Among 10 crystals of four elements, which has a formation energy of -1.542 eV/atom, within 0.050 eV/atom? We calculate the formation energy for one candidate after another with PBEsol in GPAW 26.7.0. Earlier calculations give the following values of mean nearest-neighbour distance for the candidates.

```
candidate   structure  mean nearest-neighbour distance (Å)
CoCuAu4Sn2       I4mm                                 2.73
HfTiVN3          P3m1                                 2.12
Hf2Pt2SeS7         Cm                                 2.43
MgCd2SeS2        Imm2                                 2.49
NiPd2PtSi4         Pm                                 2.38
Nb3V3GaGe          R3                                 2.50
BaSrAg4O4       I-4m2                                 2.15
Mg2Cd2SeS3       Amm2                                 2.48
TaPb2BiO6      P4/mmm                                 2.22
Ba2TiSnO6        P4mm                                 2.14
```

For crystals of four elements, earlier results indicate that the formation energy is mostly higher where the mean nearest-neighbour distance is larger. The choice of candidates follows this trend. The first candidate is CoCuAu4Sn2. Its formation energy comes out as 0.057 eV/atom. This result is too high. A crystal with a smaller mean nearest-neighbour distance is tried next. That is NiPd2PtSi4, with a mean nearest-neighbour distance of 2.38 Å. It gives -0.617 eV/atom. The result exceeds the target. We therefore choose Ba2TiSnO6, whose mean nearest-neighbour distance is smaller (2.14 Å), and obtain -2.748 eV/atom. Drawing a straight line through the last two points gives a target mean nearest-neighbour distance of about 2.28 Å. The candidate closest to this is TaPb2BiO6, with 2.22 Å. It yields -1.515 eV/atom. This crystal is the one sought, and the search ends.